I sought the biaxial strain in the (001) plane at which the mean nearest-neighbour distance of MnFe2Ni3 (P2/m) reaches 2.426 Å within 0.002 Å, using PBEsol calculations in VASP. Calculations can be carried out only at the following settings: -2.25, -1.5, -0.75 and 0 %.

My first run used 0 % and gave a value of 2.449 Å. The value obtained so far was too high. Since stretching a crystal usually moves its atoms apart, I chose -1.5 % as the next setting, which gave 2.425 Å.

This is close enough to 2.426 Å to fall within the tolerance, so no further runs were needed. If I interpolate between the runs, I obtain about -1.437 % as the setting giving exactly 2.426 Å.